For WMoSe4 (P-6m2) I wanted the biaxial strain in the (0001) plane at which the effective hole mass reaches 0.59 mₑ, within 0.01 mₑ. I searched for it with GFN1-xTB calculations in tblite 0.8.0. The available settings are -1.2, 0, +1.2 and +2.4 %. No runs are possible between or beyond these values.

The search began at 0 %, with a result of 0.68 mₑ.

The result lies above the target, but one run says nothing about the direction, so I added a run at +1.2 %. That gave 0.63 mₑ.

A linear estimate from the last two runs points to about +2.2 %. I used +2.4 %, the closest available setting, and it gave 0.59 mₑ.

Since this lies within the tolerance, no further runs were needed. The search took three runs in total.